### Finding the pressure that sets the band gap of Na2O (antifluorite)

The task is to find the pressure at which Na2O (antifluorite) has a band gap of 2.32 eV, within 0.02 eV. Each trial is a revPBE calculation in Elk 10.4.9. Before these calculations were made, each structure was relaxed using PBEsol. The settings at which a run can be made are 0, 2.5, 5 and 7.5 GPa, and none besides.

We begin at 0 GPa and obtain 2.15 eV. With the first run made at a limit of the range and its value too low, settings on only one side are left for consideration. 2.5 GPa is selected next. The result is 2.33 eV.

The value is now close enough to 2.32 eV, and no further runs are needed. By interpolation between the runs made, the value would equal 2.32 eV at roughly 2.36 GPa.